Reaching a set work function in FeI2 (single layer) by adjusting the biaxial strain in its plane

Which biaxial strain in its plane brings the work function of FeI2 (single layer) to 4.867 eV, give or take 0.010 eV? The answer comes from PBE calculations in Quantum ESPRESSO. No values are stored for settings other than -2.4, -1.2, 0, +1.2 and +2.4 %.

At 0 %, the starting run gives 4.981 eV. This is too high, and one run does not show which way to go, so a second run follows at -2.4 %. It gives 4.864 eV. Since this lies within the tolerance of the target, no further runs are needed. Interpolated between the runs, -2.34 % is roughly where exactly 4.867 eV would be reached.